**Finding the thickness of a film with (10-10) faces that gives AlN (wurtzite) the wanted minimum direct gap**

For AlN (wurtzite), we search for the thickness of a film with (10-10) faces that gives a minimum direct gap of 2.826 eV within 0.010 eV, calculating each setting with PBE in Quantum ESPRESSO 7.5. Keep in mind that calculations are available only at 8.1, 10.8, 13.6 and 16.3 Å, so the answer has to be one of these settings.

The calculation at 8.1 Å comes out at 2.587 eV.
A value that is too low at an extreme setting leaves only one direction open. Accordingly, 10.8 Å was examined next, and it gave 2.697 eV.
Not far enough yet. A run further along, at 13.6 Å, yields 2.778 eV.
The last step went the right way but not far enough, so we go further, to 16.3 Å. This gives 2.825 eV.
This meets the target of 2.826 eV within the tolerance, so no further runs are needed.

For reference, here are all the runs in the order they were carried out.

```
thickness (Å)  minimum direct gap (eV)
8.1                              2.587
10.8                             2.697
13.6                             2.778
16.3                             2.825
```